Searching crystals that contain magnesium for a wanted formation energy

Which of 12 crystals that contain magnesium has a formation energy of -2.5063 eV/atom, within 0.0900 eV/atom? We calculate the formation energy for one candidate at a time with MACE-MPA-0 in MACE. From earlier calculations, we have the following values of volume per atom for the candidates.

| candidate | volume per atom (Å³) |
|---|---|
| MgSn2O4 (Imma) | 14.17 |
| Mg14InSb (P-6m2) | 22.93 |
| BaMgBiCl (P4/nmm) | 37.08 |
| MgZn2Se3 (Imm2) | 24.86 |
| Mg3Cu4O7 (R3m) | 11.94 |
| BaLi2MgAsPO8 (P3) | 12.03 |
| Mg2ZnCd3O6 (Cm) | 14.45 |
| Mg5CuO6 (C2/m) | 9.69 |
| Mg2ZnCdO4 (Pmm2) | 10.85 |
| MgZn4S5 (I-4) | 20.77 |
| CaMg4Sc (P-6m2) | 25.86 |
| MgZn3Se2S2 (P3m1) | 22.81 |

For crystals that contain magnesium, a larger volume per atom has mostly gone along with a higher formation energy in earlier results. That trend guides which candidate to try.

First up is CaMg4Sc, which gives -0.0255 eV/atom. With the result above the target, we try Mg5CuO6, whose volume per atom of 9.69 Å³ is smaller. Its result is -2.4197 eV/atom. So this crystal is the one sought, found in two runs.